# Search over pressure for a target volume per atom in CsCl (CsCl type)

The aim here is to find the pressure at which CsCl (CsCl type) has a volume per atom of 28.62 Å³, within 0.30 Å³. The volume per atom was calculated with PBEsol in Quantum ESPRESSO. The setting can take only the values 0, 1.5, 3, 4.5 and 6 GPa, and no other values were available for the calculations.

Starting at 0 GPa, we obtain 33.53 Å³. At this point the value is too high. It is known that pressure lowers the volume per atom. Following this, we chose 1.5 GPa, which gives 31.34 Å³.

The linear estimate based on the last two runs is about 3.4 GPa. At 3 GPa, the nearest setting available, the result is 29.79 Å³. Fitting a straight line to the last two points gives an estimate of about 4.1 GPa. The next run is at the nearest available setting, 4.5 GPa, and gives 28.59 Å³. This is within the tolerance, so the search is complete.